# Finding the pressure at which BiSb3Te3Se3 (R3m) reaches a chosen mean nearest-neighbour distance

This part asks at which pressure the mean nearest-neighbour distance of BiSb3Te3Se3 (R3m) comes to 2.95 Å, with a tolerance of 0.01 Å. To answer this, calculations were run with LDA in CP2K. Calculations can only be carried out at the following settings: 0, 1.5, 3, 4.5 and 6 GPa.

The first run, at 3 GPa, gives 2.92 Å.
The current result is too low. From physics it is known that pressure usually brings the atoms closer together. Following this, the next run used 1.5 GPa and gave 2.93 Å.
A linear estimate from the last two runs gives about −1.5 GPa. The next run is therefore made at 0 GPa, the nearest available setting, and gives 2.95 Å.
The result is within the tolerance, so the search is complete after three runs.